At which pressure does NaBi (P4/mmm) reach a density of 6.741 g/cm³, within 0.020 g/cm³? We answer this with PBE calculations in SIESTA. We can run at 0, 0.5, 1 and 1.5 GPa only.

First, at 0 GPa: 6.578 g/cm³. It is known that pressure raises the density. As the current value is too low, the search moves to 1 GPa and obtains 6.789 g/cm³.

The target lies between the results at 0 GPa and 1 GPa, so the next run is at 0.5 GPa. It gives 6.682 g/cm³. The search ends without a match. Between the neighbouring settings 0.5 GPa and 1 GPa the results bracket 6.741 g/cm³, but both miss the tolerance. 1 GPa comes closest at 6.789 g/cm³. Interpolating linearly, the target would be reached at about 0.78 GPa.